The task is to find which of 10 crystals of space group P-3m1 that contain sulfur has a density of 4.468 g/cm³, within 0.100 g/cm³. The density is calculated for one candidate at a time, with PBE in the unnamed plane-wave code. For each candidate, the mean atomic mass is known in advance, as the following table shows.

| candidate | mean atomic mass (u) |
|---|---|
| Cd3S5 | 62 |
| Ti2Te2S | 77 |
| Sn3SeS2 | 83 |
| Ge2Bi2S | 119 |
| Sc2Ga4S | 57 |
| Mg3CdS2 | 42 |
| BiS7 | 54 |
| Sn2S3 | 67 |
| MgS | 28 |
| MgBeS3 | 26 |

Within crystals of space group P-3m1 that contain sulfur, those with a higher mean atomic mass have in earlier results mostly shown a higher density, so the mean atomic mass serves as a guide when choosing among the candidates.

We start with Ti2Te2S and obtain a density of 5.492 g/cm³. That is too high, so the next candidate should have a lower mean atomic mass: BiS7, with 54 u, which gives 3.491 g/cm³. Drawing a straight line through the last two results, we expect the target near a mean atomic mass of 65 u. The closest remaining candidate is Sn2S3 (67 u), which yields 4.400 g/cm³. This crystal satisfies the target of 4.468 g/cm³, which ends the search.